Among 11 rhenium-doped crystals, we search for one with a maximum gap near the Fermi level of 2.7 eV within 0.1 eV. Candidates are computed one by one using HSE06 in the unnamed code. Earlier calculations give the distance to the site's neighbours of each candidate, as listed below.

| candidate | crystal structure | defect | mean distance to neighbours (Å) |
|---|---|---|---|
| Cu2ZnSnSe4 | I-42m | Re-doped, cell of 40 atoms | 2.39 |
| InCuSe2 | I-42d | Re-doped, cell of 32 atoms | 2.41 |
| SnS | Pnma | Re-doped, cell of 32 atoms | 2.38 |
| ScTaO4 | P2/c | Re-doped, cell of 24 atoms | 1.97 |
| Si3N4 | P31c | Re-doped, cell of 28 atoms | 1.95 |
| TaNO | C2/m | Re-doped, cell of 36 atoms | 2.02 |
| HfO2 | P4_2/nmc | Re-doped, cell of 48 atoms | 2.00 |
| SiO2 | P3_221 | Re-doped, cell of 27 atoms | 1.87 |
| SnS2 | Fd-3m | Re-doped, cell of 24 atoms | 2.43 |
| InP | wurtzite | Re-doped, cell of 36 atoms | 2.32 |
| ZrO2 | P4_2/nmc | Re-doped, cell of 48 atoms | 1.99 |

Earlier results for rhenium-doped crystals indicate that those with a larger distance to the site's neighbours mostly have a smaller maximum gap near the Fermi level, which is used to guide the search. Starting with Re-doped TaNO yields 1.9 eV. Since the value is too low, Re-doped Si3N4 is tried next, having a smaller distance to the site's neighbours of 1.95 Å. It yields 1.8 eV. Against expectation, Re-doped Si3N4 moves the result away from the target, so more than distance to the site's neighbours is at work. The search proceeds. A smaller distance to the site's neighbours is needed, and Re-doped SiO2 (1.87 Å) is calculated next, returning 2.7 eV. With this, the crystal sought is found after three runs.